Aim: to find which of 11 films with (11-20) faces that contain oxygen has a minimum direct gap of 3.3 eV, within 0.2 eV. The minimum direct gap is calculated with r2SCAN in VASP, one candidate at a time. The mean nearest-neighbour distance of each candidate is known from earlier calculations and is listed below.

```
candidate,crystal structure,film,mean nearest-neighbour distance (Å)
Al2O3(11-20),R3m,7.5 Å,1.79
NaSbO3(11-20),R-3,5.3 Å,1.99
SrGeTeO6(11-20),P312,5.1 Å,1.88
MgO(11-20),wurtzite,5.0 Å,1.92
PdAs2O6(11-20),P-31m,7.3 Å,1.82
CsClO3(11-20),R3m,12.7 Å,1.82
KClO3(11-20),R3m,5.7 Å,1.74
LaLuO3(11-20),P3m1,3.7 Å,2.15
GaAgO2(11-20),R-3m,4.5 Å,1.92
GaSiO3(11-20),P-31m,9.4 Å,1.76
LiTaO2(11-20),P6_3/mmc,7.2 Å,1.98
```

The choice is guided by earlier results for films with (11-20) faces that contain oxygen: in most of them, a larger mean nearest-neighbour distance is accompanied by a smaller minimum direct gap.

KClO3(11-20) is calculated first, giving a minimum direct gap of 6.3 eV.

Too high. Moving to a larger mean nearest-neighbour distance, the search takes MgO(11-20), whose mean nearest-neighbour distance is 1.92 Å, and obtains 3.4 eV.

That identifies the crystal in question, and the search stops here.